The question was which biaxial strain in the (0001) plane brings the in-plane stress of YCuO2 (P6_3/mmc) to 1.04 GPa, give or take 0.20 GPa. I answered it with AM05 runs in SIESTA. We can only run it at -1, -0.5, +0.5 and +1 %.

At -0.5 %, the result was -0.90 GPa.

The value is too low. From physics, more stretching needs more tensile stress. So the next run uses +0.5 %. The result is 0.95 GPa.

This lies within the tolerance of the target. The search took two runs.